Worked exercise: setting the mean nearest-neighbour distance of ZnPt3 (Cu3Au type) through the strain along [001] under uniaxial stress

We wanted to find the strain along [001] under uniaxial stress at which the mean nearest-neighbour distance of ZnPt3 (Cu3Au type) came to 2.7095 Å, within 0.0020 Å, and answered this with PBEsol calculations in VASP. The available settings were 0, +1, +2 and +3 %, and no calculations were made between or beyond them.

A first run was made at 0 %. It gave 2.7397 Å.

With the first run at the end of the available range and its result too high, every remaining candidate lay on one side. We took +1 % next and obtained 2.7288 Å.

A straight line through the last two runs reached the target at about +2.8 %. The nearest available setting was +3 %, which gave 2.7090 Å.

With the result inside the tolerance around the target of 2.7095 Å, the search finished after three runs.